Screening sheets that contain niobium by work function

Which of 11 sheets that contain niobium has a work function of 5.938 eV, within 0.030 eV? We calculate the work function for one candidate at a time with PBE in Quantum ESPRESSO 7.5.

The table below shows the mean nearest-neighbour distance of each candidate, as found in earlier calculations.

```
candidate  mean nearest-neighbour distance (Å)
NbMoSe4                                 2.5633
Nb2WMoS8                                2.4395
Nb2PtSnS8                               2.4663
Nb3Se2S4                                2.5107
Nb2PdSe6                                2.5482
TaNbS4                                  2.4781
NbSnS4                                  2.5084
NbO2                                    2.0830
NbCrS4                                  2.3570
NbVS4                                   2.4072
HfNbSe4                                 2.6372
```

Among sheets that contain niobium, those with a larger mean nearest-neighbour distance mostly have a smaller work function, according to earlier results. The search follows this.

NbSnS4 is tried first. Its work function is 5.744 eV. Since the value is too low, the next candidate has a smaller mean nearest-neighbour distance. That is Nb2PtSnS8, with 2.4663 Å. Its result is 5.550 eV. The result for Nb2PtSnS8 went the wrong way. The mean nearest-neighbour distance does not fully control the result. The search continues. Since the value is too low, the next candidate has a smaller mean nearest-neighbour distance. That is NbCrS4, with 2.3570 Å. Its result is 5.922 eV. This is the crystal we looked for.